This workflow searches 8 crystals of space group P6_3/mmc for one whose density equals 7.764 g/cm³ to within 0.200 g/cm³, calculating candidates one after another with PBEsol in VASP.

The following table lists the known mean atomic mass of each candidate.

| candidate | mean atomic mass (u) |
|---|---|
| TiCuSb | 77.7 |
| CdAgN | 78.1 |
| MgSe2 | 60.7 |
| YAlO3 | 32.8 |
| AlAuO2 | 64.0 |
| Zr2TeC | 80.5 |
| NiIrSi | 93.0 |
| NiAs | 66.8 |

For crystals of space group P6_3/mmc, a higher mean atomic mass has mostly been found together with a higher density in earlier results. The search uses this to decide which candidate to calculate next.

1. Starting the search, CdAgN is calculated first and gives 8.509 g/cm³.
2. With the last result too high, TiCuSb is chosen next for its lower mean atomic mass of 77.7 u. Its calculation gives 7.897 g/cm³.

At 7.897 g/cm³, the value for TiCuSb satisfies the target of 7.764 g/cm³, so the search stops here after two runs.